Which thickness of a film with (11-20) faces gives BaSi2 (P6/mmm) a work function of 3.28 eV, within 0.01 eV? Runs with PBEsol in Quantum ESPRESSO are used to find it. Runs are available only at 4.1, 6.2, 8.2 and 10.3 Å.

Run one is at 4.1 Å and gives 3.34 eV. The starting setting was the most extreme one available. Its value exceeded the target. Settings on the far side do not exist, so the search moved the other way. With 8.2 Å, the value is 3.21 eV.

The runs at 4.1 Å and 8.2 Å lie on either side of the target. The next setting, 6.2 Å, lies between them. The result is 3.28 eV. The target of 3.28 eV is reached within the tolerance. The search ends here after three runs.